# Cd3Te2Se (I-4m2): pressure required for a given minimum direct gap

We look for the pressure at which Cd3Te2Se (I-4m2) has a minimum direct gap of 0.67 eV, within 0.01 eV. The runs use PBEsol in VASP. The calculations are restricted to the settings 0, 1.5, 3 and 4.5 GPa.

A first calculation at 0 GPa returns 0.48 eV.

The first run lies at a limit of the range, and its result is too low. Only one direction is left. The run at 3 GPa gives 0.61 eV.

The linear estimate from the last two runs is about 4.4 GPa. The next run is at the nearest setting, 4.5 GPa, and gives 0.67 eV.

The result lies within the tolerance, and the search stops here, after three runs.